The search asks which of 15 crystals of three elements has a Young's modulus of 265.1 GPa, within 10.0 GPa. The Young's modulus is calculated with PET-OMat-S+D3(BJ) in UPET, one candidate at a time.

The following table lists the candidates together with their volume per atom, which earlier calculations had already provided.

| candidate | volume per atom (Å³) |
|---|---|
| HfVO4 (P2_1) | 10.403 |
| TaVO4 (R-3m) | 9.943 |
| GaIn5P6 (P-4m2) | 24.613 |
| Ga5InAs6 (P3m1) | 23.870 |
| IrSbTe (Pca2_1) | 21.920 |
| CaMg2S3 (P-3m1) | 18.769 |
| SnPbI6 (R3) | 40.947 |
| Zn5Te3Se2 (I-4m2) | 25.932 |
| Bi7SbTe12 (R3m) | 33.601 |
| Bi4TeS5 (C2/m) | 26.974 |
| GaAuTe2 (I-42d) | 29.869 |
| Zr3Ge3N8 (Imm2) | 12.194 |
| B4AsP3 (R3m) | 11.942 |
| ScInN2 (Pmmn) | 11.965 |
| ZrSeS (P3m1) | 23.167 |

Earlier results for crystals of three elements show that those with a larger volume per atom mostly have a lower Young's modulus, and this guided the choice of candidates.

For Bi7SbTe12, the first crystal tried, the result is 46.4 GPa.

The result is too low. A crystal with a smaller volume per atom is chosen next, namely Zr3Ge3N8, with 12.194 Å³, and the calculation gives 195.8 GPa.

To bring the value up, the search turns to HfVO4, which has a smaller volume per atom of 10.403 Å³. Its result is 263.2 GPa.

With this the search ended, since this crystal meets the target of 265.1 GPa, after three runs in total.